Tuning the mean nearest-neighbour distance of TiN (rock salt) by pressure

At which pressure does the mean nearest-neighbour distance of TiN (rock salt) reach 2.0932 Å, within 0.0010 Å? We answer this with GFN1-xTB calculations in tblite 0.8.0. Only the settings 0, 2.5, 5, 7.5 and 10 GPa are available for runs.

A first run at 7.5 GPa returns 2.0720 Å. It is known that pressure usually brings the atoms closer together. The value so far is too low, so the next run uses 5 GPa, with a result of 2.0786 Å. A straight line through the last two runs reaches the target at about -0.5 GPa. The nearest available setting is 0 GPa, which gives 2.0928 Å. The deviation from the target of 2.0932 Å is within the tolerance, so no further runs are needed.